The search concerns ScTaGe4 (F222) and asks which share of Ge replaced by Pb brings its lattice parameter a to 5.4750 Å, within 0.0400 Å. The answer is obtained from PBE calculations in CP2K 2026.2. Calculations are available only at 0, 25, 50, 75 and 100 %.

A first calculation at 0 % yields 5.1950 Å. A value that is too low at the very edge of the range leaves only one direction open. Accordingly, 25 % is tried next, with a result of 5.4481 Å. With this result inside the tolerance, the search is complete after two runs.